I looked for the pressure at which the Fermi velocity of CdHgAsCl (P3m1) hits 3.18 ×10⁵ m/s (tolerance 0.01 ×10⁵ m/s), using PBE in VASP. Runs are only available at 0, 0.5, 1 and 1.5 GPa.

First run at 0 GPa, result 2.90 ×10⁵ m/s. 1 GPa comes next, because the first run sat at the limit of the settings and fell short, leaving only one side. It gives 3.08 ×10⁵ m/s. A linear estimate from the last two runs points to about 1.56 GPa, so I ran the nearest setting, 1.5 GPa: 3.18 ×10⁵ m/s. This is within the tolerance, and the search is done.

Every run above is in the table below, in the order it was made.

\begin{tabular}{lr}
\hline
pressure (GPa) & mean Fermi velocity (×10⁵ m/s) \\
\hline
0 & 2.90 \\
1 & 3.08 \\
1.5 & 3.18 \\
\hline
\end{tabular}